This entry tracks the search for the strain along [001] under uniaxial stress that brings the static permittivity of MgSe (rock salt) to 21.7, within 0.2, using LDA calculations in the unnamed code. Runs exist for 0, +1.2, +2.4 and +3.6 % and for no other settings.

The search begins at 0 %, with a result of 16.9.

At the end of the range, the first run gave a value that is too low. That leaves settings on one side only. Next is +1.2 %, which gives 17.6.

The direction was right, the distance not yet. The next run, at +2.4 %, gives 18.9.

Right direction, too small a step. A run further along, at +3.6 %, comes out at 21.7.

That result is within the tolerance, which ends the search.